**Finding the strain along [001] under uniaxial stress that sets the volume per atom of Ta (P4_2/mnm)**

This search looks for the strain along [001] under uniaxial stress at which the volume per atom of Ta (P4_2/mnm) comes to 18.51 Å³, within 0.01 Å³. Each run uses spline MEAM in LAMMPS 22 Jul 2025. Only the values -3, -2, -1 and 0 % can be sampled in the calculations.

The search begins at -2 %, which gives 18.42 Å³. The value so far is too low. We know that stretching a crystal usually gives it more volume. The next run therefore used -1 %. It gave 18.47 Å³. A straight line through the last two runs reaches the target at about -0.2 %. The nearest available setting is 0 %, which gives 18.51 Å³. This is within the tolerance of the target. The search ends here.